## Selecting by mean nearest-neighbour distance from a set of crystals that contain niobium

Problem: among 13 crystals that contain niobium, find one with a mean nearest-neighbour distance within 0.030 Å of 2.411 Å. Method: SevenNet-l3i5, in SevenNet, calculating one candidate after another. The mean atomic mass is already known for every candidate, as listed below.

```
candidate   structure  mean atomic mass (u)
HfTa2Nb3N6       Amm2                 75.26
Zr3NbO8        I4/mmm                 41.21
LaNbSi2O8       I-4m2                 34.66
NbAlPb2O6      P4/mmm                 63.03
NbAlO4       P2_12_12                 30.65
NbRu        CsCl type                 96.99
TaNbVMoS8        Pmmm                 56.44
NaLiNb4O10       C2/m                 35.10
NaNb2BiO6       Fm-3m                 51.38
CaTaNb2O6        Amm2                 50.28
HfNbCN         P4/mmm                 74.35
Nb6CoCu          Pm-3                 84.99
Hf2Ta2NbC5       R-3m                 87.18
```

Among crystals that contain niobium, a higher mean atomic mass mostly goes with a larger mean nearest-neighbour distance, according to earlier results. This helps us choose the next candidate. A calculation for Zr3NbO8 comes first and yields 2.202 Å. We are below the target, so we move to TaNbVMoS8, with a higher mean atomic mass of 56.44 u. Its result is 2.394 Å. We have found the crystal we were looking for, which ends the search.